Finding the pressure that gives Ba2N (R-3m) a chosen lattice parameter c

This example asks at which pressure the lattice parameter c of Ba2N (R-3m) equals 22.280 Å, to within 0.050 Å. We answer it by calculations in GPAW 26.7.0 with PBE. Calculations are available only at the following settings: 0, 0.5, 1 and 2 GPa.

At 0 GPa, the first calculation gives 22.790 Å. The value so far is too high. Since pressure usually shortens the lattice parameters, the next setting should lie on the side this indicates, so we try 1 GPa. It gives 22.254 Å. That is close enough to 22.280 Å, and the search stops after two runs. By interpolation between the runs, we can estimate that exactly 22.280 Å is reached at about 0.951 GPa.